# Which pressure gives Ru (hcp) the lattice parameter c we want?

I want the lattice parameter c of Ru (hcp) to come to 4.2540 Å, within 0.0030 Å, and I search for the pressure that achieves this with rSCAN calculations in VASP. Runs are available at 0, 4, 8, 12 and 16 GPa and at no other setting.

Starting at 16 GPa, I obtain 4.2001 Å. The current result is too low. I use the fact that pressure usually shortens the lattice parameters to choose the side, and run 8 GPa. The result is 4.2260 Å. By a straight line through the two most recent points, the target lies at about -0.6 GPa. At 0 GPa, the closest setting I can use, I get 4.2546 Å. This meets the target of 4.2540 Å within the tolerance, and the search stops.